# Density of Si3SnC4 (P-43m) as a function of biaxial strain in the (111) plane

The biaxial strain in the (111) plane at which Si3SnC4 (P-43m) has a density of 4.45 g/cm³ (tolerance 0.01 g/cm³) is determined from a series of GFN1-xTB calculations with tblite 0.8.0. Calculations are available only at -1, -0.5, 0, +0.5 and +1 %.

The first run, at -0.5 %, gives 4.49 g/cm³.

It is known that stretching a crystal usually lowers its density. As the value so far is too high, the search continued with 0 %. The result was 4.45 g/cm³.

The deviation from the target 4.45 g/cm³ is within the tolerance, so the search stops here.